**A search among films that contain sulfur for a chosen electron affinity**

Of 11 films that contain sulfur, the aim was to identify one with an electron affinity of 4.061 eV, to within 0.100 eV. The electron affinity was obtained with MS2 in VASP, candidate by candidate. Before these calculations, the structures had been relaxed using PBEsol. Before the search, the band gap of every candidate was available from earlier work, and these values were tabulated as follows.

```
candidate,crystal structure,film,band gap (eV)
In2SeS(100),Pmn2_1,8.1 Å,1.180
K4C4S3N4O(010),–,"13 Å, O at the surface",4.776
KLiZnS2(100),I-4m2,7.8 Å,3.128
SnS(010),Pnma,8.0 Å,1.199
KCSN(010),–,"13 Å, S at the surface",4.606
GePbSeS(100),Pmn2_1,8.0 Å,1.071
Si5S2O8(001),–,"9 Å, S at the surface",3.356
SiS2(110),I-42d,11.4 Å,2.785
Pb5SeS4(11-20),R-3m,4.2 Å,1.894
Zr3S2O4(100),–,"8 Å, S at the surface",1.704
RuS2(110),Pa-3,7.9 Å,0.362
```

Among films that contain sulfur, earlier results had shown that a larger band gap was mostly accompanied by a smaller electron affinity. I used this to choose the next candidate.

For the first candidate, K4C4S3N4O(010), the calculation gave an electron affinity of 1.018 eV. Since the result was too low, the next candidate was chosen with a smaller band gap. This was SnS(010) (1.199 eV), which gave 4.019 eV. This crystal met the target within the tolerance, which concluded the search after two runs.